Calculations with PET-OMAD-S in UPET 0.3.1 were run to find the share of Ga replaced by In that brought the density of Al2Ga2AsP3 (Amm2) to 3.69 g/cm³ within 0.02 g/cm³. The available runs covered 0, 25, 50, 75 and 100 %, and nothing in between or beyond.

The search started at 75 %, which gave 3.91 g/cm³. Too high. A further run at 100 % was made to establish the direction and returned 4.01 g/cm³. The last two runs, joined by a straight line, indicated about 20 %. At 25 %, the closest available, the result was 3.70 g/cm³. This was within the tolerance, and the search ended after three runs.

A complete log of the runs, in order of execution, follows.

```
share replaced (%),density (g/cm³)
75,3.91
100,4.01
25,3.70
```